Selecting from crystals that contain aluminium by density

Which of these 12 crystals that contain aluminium has a density of 5.30 g/cm³, within 0.20 g/cm³? We calculate the density with WC in Quantum ESPRESSO, one candidate at a time.

For every candidate we already know the mean atomic mass, as the following table shows.

```
candidate             mean atomic mass (u)
Al2InAs3 (P3m1)                         66
LaScAl2O6 (R32)                         33
AlGaCu2O4 (P-3m1)                       36
InAlN2 (R-3m)                           42
AlPt (CsCl type)                       111
AlCuAgPd (F-43m)                        76
CaAl2Si2 (P-3m1)                        30
AlN (rock salt)                         20
VAlFe2 (Heusler)                        47
LaYAl2O6 (I-42m)                        38
AlMo2 (fluorite)                        73
Al2Pt (antifluorite)                    83
```

Among crystals that contain aluminium, a higher mean atomic mass has mostly gone with a higher density in earlier results. This tells us where to look first. We begin with AlMo2, which gives 7.04 g/cm³. That is too high, so we turn to a crystal with a lower mean atomic mass: VAlFe2, with 47 u. It gives 7.01 g/cm³. Too high. We therefore choose CaAl2Si2, with a lower mean atomic mass of 30 u, and obtain 2.40 g/cm³. The linear estimate gives a mean atomic mass of about 41 u. The nearest candidate left is InAlN2, whose mean atomic mass is 42 u, and its result is 6.74 g/cm³. A linear estimate from the last two results points to a mean atomic mass near 38 u. The closest remaining candidate is LaYAl2O6 (38 u), which gives 5.98 g/cm³. The result is above the target, so the next candidate should have a lower mean atomic mass. We take LaScAl2O6, whose mean atomic mass is 33 u, and get 5.40 g/cm³. This crystal is the one we were looking for, since its result lies within the tolerance of the target.